Among 10 crystals that contain nickel, we search for one with a density of 6.419 g/cm³ within 0.200 g/cm³, calculating each candidate separately with PET-OMat-S in UPET.

Each candidate's mean atomic mass is known in advance and is given in the following table.

| candidate | structure | mean atomic mass (u) |
|---|---|---|
| CoNiPd2Pt2 | P4mm | 120.10 |
| ZrNi2PtSi4 | Pm | 64.50 |
| Fe3CoNi4 | Pm | 57.66 |
| Co2Ni3O5 | R-3m | 37.39 |
| TaCo4Ni2Mo | Amm2 | 78.75 |
| MnFeCo2Ni4 | P-4m2 | 57.93 |
| V2NiPtSi4 | Pm | 58.50 |
| Sr2NiWS6 | Fm-3m | 61.01 |
| NiCuRh | Fmm2 | 75.05 |
| NiPd5C2 | C2 | 76.85 |

Among crystals that contain nickel, a higher mean atomic mass has mostly come with a higher density in earlier results. The search used this to decide which candidate to try.

We start with V2NiPtSi4, which gives a density of 6.965 g/cm³.

The result is above the target, so we choose a crystal with a lower mean atomic mass, namely MnFeCo2Ni4 (57.93 u). It gives 8.662 g/cm³.

The result for MnFeCo2Ni4 moved away from the target, against the rule of thumb, so the mean atomic mass is not all that counts. The search continues. Since the value is too high, the next candidate is Co2Ni3O5, with a lower mean atomic mass of 37.39 u. Its result is 6.463 g/cm³.

This crystal is therefore the one the search was looking for.